Setting the lattice parameter c of Lu2Ge2O5 (P-3m1) by adjusting the pressure

The task is to find the pressure that brings the lattice parameter c of Lu2Ge2O5 (P-3m1) to 12.55 Å within 0.06 Å. I use PBEsol in CP2K for each run. The settings available to me are 0, 2, 4 and 8 GPa, and nothing in between.

My first calculation is at 0 GPa, and the result is 13.35 Å. The result is too high. I know that pressure usually shortens the lattice parameters, so the next setting is 4 GPa. It gives 12.33 Å. With the target between the values at 0 GPa and 4 GPa, I go to 2 GPa and find 12.53 Å. The result lies within the tolerance, and I end the search. Interpolating between the runs, I would expect exactly 12.55 Å at about 1.95 GPa.